Which of 11 crystals that contain arsenic has a band gap of 1.841 eV, within 0.050 eV? The band gap is calculated with r2SCAN+D3(BJ) in GPAW, one candidate at a time. The crystal structures had been relaxed beforehand with r2SCAN.

For every candidate, the mean atomic mass is known in advance, as listed here.

```json
[
  {"candidate": "Al3SbAs2 (I-4m2)", "mean atomic mass (u)": 59},
  {"candidate": "Al6AsP5 (Cm)", "mean atomic mass (u)": 33},
  {"candidate": "CdAg2HgAs2S6 (P1)", "mean atomic mass (u)": 73},
  {"candidate": "In2AsP (P-4m2)", "mean atomic mass (u)": 84},
  {"candidate": "Ga6AsP5 (Cm)", "mean atomic mass (u)": 54},
  {"candidate": "Ga5As3P2 (Imm2)", "mean atomic mass (u)": 64},
  {"candidate": "B5As2P3 (C2)", "mean atomic mass (u)": 30},
  {"candidate": "Al2SbAs (R3m)", "mean atomic mass (u)": 63},
  {"candidate": "In2CdSnAsP3 (Cm)", "mean atomic mass (u)": 79},
  {"candidate": "BAsO4 (I-4)", "mean atomic mass (u)": 25},
  {"candidate": "In3AsP2 (Cm)", "mean atomic mass (u)": 80}
]
```

Among crystals that contain arsenic, those with a higher mean atomic mass have mostly had a smaller band gap in earlier results, and the search uses this as a guide.

The search starts with In2CdSnAsP3, which gives 0.657 eV. The result is too low. The next candidate, Al3SbAs2, has a lower mean atomic mass (59 u) and gives 1.517 eV. A straight line through the last two results puts the target at a mean atomic mass of about 51 u. Of the remaining candidates, Ga6AsP5 comes nearest (54 u) and gives 1.786 eV. This is below the target, so the next candidate has a lower mean atomic mass: Al6AsP5, with a mean atomic mass of 33 u. It gives 1.827 eV. This lies inside the tolerance, which identifies this crystal as the one sought.